The biaxial strain in the (001) plane at which SnO2 (rutile) reaches the target volume per atom

At which biaxial strain in the (001) plane does the volume per atom of SnO2 (rutile) reach 12.468 Å³, within 0.030 Å³? Calculations with rigid-ion Morse in LAMMPS 22 Jul 2025 are used to find out. Calculations are available only at 0, +1, +2 and +3 %.

At 0 %, the starting point, the result is 11.966 Å³. It is established that stretching a crystal usually gives it more volume. With the value so far too low, the search continues at +1 %. The result is 12.134 Å³. By a linear estimate from the two most recent runs, the target lies at about +3.0 %. At +3 %, the nearest available setting, the result is 12.486 Å³. This is within the tolerance, and the search ends.